# Finding a crystal with a chosen band gap among crystals that contain nitrogen

We search 11 crystals that contain nitrogen for a band gap of 6.953 eV. The tolerance is 0.200 eV. Candidates are calculated one at a time with GLLB-SC in GPAW. The atomic positions and cells had already been relaxed with PBE. For each candidate, the mean atomic mass is already known:

| candidate | mean atomic mass (u) |
|---|---|
| Sn3N4 (Fd-3m) | 58.88 |
| Si3N4 (I-43d) | 20.04 |
| ScAlN2 (P3m1) | 24.99 |
| Al2Ga3In3N8 (Pm) | 44.98 |
| ScAl3N4 (P3m1) | 22.74 |
| GaN (NiAs type) | 41.87 |
| Sc2InN3 (P-3m1) | 41.13 |
| Ba3BiN (P6_3/mmc) | 127.00 |
| MgZnSiSnN4 (I-4) | 36.56 |
| Al5GaN6 (P3m1) | 24.06 |
| Al2GaIn5N8 (Pm) | 50.62 |

For crystals that contain nitrogen, mean atomic mass and band gap tend to move in opposite directions. A higher mean atomic mass mostly means a smaller band gap. This trend steers the search.

The first candidate is Sc2InN3. Its band gap comes out as 1.938 eV. Below the target, so we move to a lower mean atomic mass. Si3N4 (20.04 u) yields 6.821 eV. This is the crystal we were looking for. Its result matches the target, 6.953 eV.